This report tracks a search among 12 crystals that contain cerium for a Young's modulus of 55.5 GPa within 7.0 GPa, using MACE-MPA-0 in MACE 0.3.16, one candidate per run.

The table lists the volume per atom of each candidate as obtained in earlier calculations.

```
candidate           volume per atom (Å³)
LaCeCu2Sn2 (P-3m1)                 24.39
CeYIr6B4 (P6/mmm)                  13.59
CeNi4Ge (Cmmm)                     14.26
CeZr3 (Cu3Au type)                 24.44
CeZr3O8 (Pm-3m)                    11.96
Ce2AlRuO6 (P4/mmm)                 11.57
CeNi4Pb (Cmmm)                     16.23
CeIn3Hg2Rh (P-4m2)                 24.12
CeNO4 (Cmcm)                       17.28
CeTiSO2 (P4/mmm)                   14.76
Ce2HfO6 (Immm)                     12.68
LaCeH6 (R-3m)                      10.32
```

In earlier results for crystals that contain cerium, the Young's modulus is mostly lower where the volume per atom is larger. This is used to pick candidates.

The first candidate is Ce2HfO6, with a Young's modulus of 176.7 GPa.

This is too high, so next is a crystal with a larger volume per atom: CeIn3Hg2Rh, with 24.12 Å³. It gives 79.3 GPa.

The result is above the target, so the next candidate has a larger volume per atom. CeZr3, at 24.44 Å³, gives 53.0 GPa.

With the target, 55.5 GPa, met, this is the crystal sought. The search ends after three runs.